In this example we search among 12 films that contain barium. The goal is a minimum direct gap of 1.80 eV, within 0.20 eV. We run PBEsol calculations in the unnamed plane-wave code, one candidate after another.

Here is a table of the mean nearest-neighbour distance for all candidates. The values come from earlier calculations.

| candidate | crystal structure | film | mean nearest-neighbour distance (Å) |
|---|---|---|---|
| BaZn2P2(100) | I4/mmm | 4.0 Å | 2.454 |
| Ba2ZnAsN(010) | P2_1/m | 6.2 Å | 2.229 |
| BaAgBi(11-20) | P6_3/mmc | 4.9 Å | 2.949 |
| Ba2MgAs2(100) | Cmc2_1 | 9.1 Å | 2.834 |
| ThBaTe4(110) | C2/m | 11.4 Å | 3.060 |
| Ba6Sr5Pb4S15(100) | – | 11 Å, Pb at the surface | 2.923 |
| BaZnF4(010) | Cmc2_1 | 14.6 Å | 2.097 |
| BaSrZn2S2O2(010) | Amm2 | 3.9 Å | 2.112 |
| BaScIO2(100) | Cmcm | 12.1 Å | 2.325 |
| Ba2SnPbO6(100) | I4/m | 5.9 Å | 2.138 |
| Ba2LaTaO6(010) | C2/m | 6.0 Å | 2.127 |
| BaMgF4(010) | Cmc2_1 | 7.3 Å | 2.072 |

Earlier work on films that contain barium gives us a hint. If the mean nearest-neighbour distance is larger, the minimum direct gap is mostly smaller. We follow this hint when choosing.

1. Let us begin with Ba6Sr5Pb4S15(100). Its minimum direct gap is 1.11 eV.
2. This result is too low. So we pick a crystal with a smaller mean nearest-neighbour distance. We choose Ba2MgAs2(100), whose mean nearest-neighbour distance is 2.834 Å. It gives 0.57 eV.
3. The result for Ba2MgAs2(100) moved away from the target. This goes against the rule of thumb. So the mean nearest-neighbour distance is not all that counts. We continue the search. As the result is too low, we proceed to BaZn2P2(100), whose mean nearest-neighbour distance of 2.454 Å is smaller. The calculation gives 1.19 eV.
4. A straight line through the last two results puts the target at a mean nearest-neighbour distance of about 2.080 Å. Of the remaining candidates, BaMgF4(010) comes nearest (2.072 Å), and it gives 6.72 eV.
5. By a straight line through the last two points, the target lies near 2.412 Å in mean nearest-neighbour distance. BaScIO2(100) (2.325 Å) is nearest and gives 1.79 eV.

BaScIO2(100) meets the target. Its value is 1.79 eV. The search took five runs.